# Screening crystals of four elements for a set value of mean nearest-neighbour distance

Candidates from a set of 14 crystals of four elements are calculated in turn, with MACE-MPA-0+D3(BJ) in MACE, until one has a mean nearest-neighbour distance within 0.030 Å of 2.563 Å.

For all candidates, the mean atomic mass is known in advance. The values are as follows.

```json
[
  {"candidate": "SbAsTeSe2", "structure": "R3m", "mean atomic mass (u)": 96.4},
  {"candidate": "LiH2ClO", "structure": "Cmcm", "mean atomic mass (u)": 12.1},
  {"candidate": "HfTiAs2Br2", "structure": "Pm", "mean atomic mass (u)": 89.3},
  {"candidate": "Li2CdSiO4", "structure": "C222_1", "mean atomic mass (u)": 27.3},
  {"candidate": "Ga4Te2SeS", "structure": "Pm", "mean atomic mass (u)": 80.6},
  {"candidate": "Sr2NbInO6", "structure": "Fm-3m", "mean atomic mass (u)": 47.9},
  {"candidate": "TiSnPb2O6", "structure": "Fm-3m", "mean atomic mass (u)": 67.7},
  {"candidate": "Sr2TaGaN4", "structure": "P4mm", "mean atomic mass (u)": 60.2},
  {"candidate": "Al2InP2N", "structure": "P3m1", "mean atomic mass (u)": 40.8},
  {"candidate": "ZrHf2Se2S4", "structure": "C2/m", "mean atomic mass (u)": 81.6},
  {"candidate": "SrTiAl2O6", "structure": "I-42m", "mean atomic mass (u)": 28.5},
  {"candidate": "Zn4Si3GeSb8", "structure": "P-4", "mean atomic mass (u)": 87.0},
  {"candidate": "Cd4Hg2SeS5", "structure": "P3m1", "mean atomic mass (u)": 90.8},
  {"candidate": "Al5Ga3In2N10", "structure": "Pm", "mean atomic mass (u)": 35.7}
]
```

Previous results for crystals of four elements relate the two properties. Those with a higher mean atomic mass mostly have a larger mean nearest-neighbour distance, and this directs the choice.

Starting with Li2CdSiO4, the result is 1.793 Å.

A value below the target calls for a higher mean atomic mass. The choice is Zn4Si3GeSb8, whose mean atomic mass is 87.0 u, and its result is 2.601 Å.

A straight line through the last two results puts the target at a mean atomic mass of about 84.2 u. Of the remaining candidates, ZrHf2Se2S4 is nearest, with 81.6 u. It gives 2.562 Å.

This is the crystal sought. The search ends after three runs.